# A worked search through crystals that contain indium for a given longitudinal speed of sound

The task is to find which of 13 crystals that contain indium has a longitudinal speed of sound of 7.1 km/s, within 0.1 km/s. For this, the longitudinal speed of sound of one candidate after another is calculated with SevenNet-0, using SevenNet. The mean nearest-neighbour distance of each candidate is known from earlier calculations and is listed in the following table.

| candidate | mean nearest-neighbour distance (Å) |
|---|---|
| GaIn6N7 (R3m) | 2.138 |
| YScIn (P3m1) | 3.096 |
| LuScAlInO6 (R3) | 2.011 |
| GaIn3As4 (Pmm2) | 2.591 |
| In4As3P (P3m1) | 2.632 |
| In2Au (antifluorite) | 2.897 |
| YSc2In2N5 (Imm2) | 2.305 |
| AlGaInN3 (Cm) | 1.971 |
| In3SbAs2 (P3m1) | 2.704 |
| In6Sb2AsP3 (Pm) | 2.638 |
| In2PTe (R-3m) | 2.902 |
| Sc3InN4 (R-3m) | 2.263 |
| Al3InSbAs3 (Ima2) | 2.534 |

The choice of candidates can be guided by earlier results for crystals that contain indium. In those, the longitudinal speed of sound was mostly lower when the mean nearest-neighbour distance was larger.

A value of 2.5 km/s is obtained for In2Au, the first candidate.

The value is too low. The next candidate is therefore LuScAlInO6, whose mean nearest-neighbour distance of 2.011 Å is smaller, and 6.0 km/s is found for it.

This result is too low, so a crystal with a smaller mean nearest-neighbour distance is chosen next: AlGaInN3, whose mean nearest-neighbour distance is 1.971 Å. It gives 7.0 km/s.

The target, 7.1 km/s, is met within the tolerance, so the search ends with this crystal after three runs.